Finding the biaxial strain in the (001) plane that gives Te (Pm-3m) a target in-plane stress

This search looks for the biaxial strain in the (001) plane at which Te (Pm-3m) reaches an in-plane stress of 1.994 GPa, within 0.200 GPa. I ran the calculations with rSCAN in GPAW. In this setup, runs are possible only at -2, -1, +1 and +2 %.

I began with a run at +1 %, which gave 1.051 GPa.

At this point the result is too low. I know that more stretching needs more tensile stress, so the next setting to try is +2 %. It gave 1.943 GPa. The result lies within the tolerance of the target, so no further runs are needed.